Which share of Ba replaced by Sr brings the mean nearest-neighbour distance of BaF2 (fluorite) to 2.4904 Å, within 0.0080 Å? LDA calculations in SIESTA are made at several settings to find out. Runs are available only at 0, 25, 50, 75 and 100 %.

Starting at 50 % gives a value of 2.5075 Å. With the result too high and only one run so far, a second is made at 25 %: 2.5283 Å. By a straight line through the two latest values, the target lies at about 71 %. At 75 %, the nearest setting, the result is 2.4850 Å. This lies within the tolerance of the target, so the search ends.